The question is which of 8 crystals of space group P3m1 has a minimum direct gap of 2.95 eV, to within 0.08 eV. The minimum direct gap is calculated for one candidate at a time with VASP at the revPBE level. Structural relaxation had been carried out in advance with PBEsol. The candidates, together with their mean atomic mass, already known, are set out below.

| candidate | mean atomic mass (u) |
|---|---|
| ScAl2N3 | 23.49 |
| SiC | 20.05 |
| ScAlN2 | 24.99 |
| Al2GaN3 | 27.62 |
| TiSi3C4 | 22.52 |
| ZrSi3C4 | 27.94 |
| GeSn2Te2Se | 107.37 |
| HfSi3C4 | 38.85 |

Among crystals of space group P3m1, a higher mean atomic mass has generally gone together with a smaller minimum direct gap in earlier results. The search makes use of this.

1. Starting with HfSi3C4, one obtains a minimum direct gap of 1.29 eV.
2. As the result falls short of the target, the next candidate should have a lower mean atomic mass. SiC, with 20.05 u, yields 2.91 eV.

As the value lies within the tolerance of the target, this crystal is the one sought, found after two runs.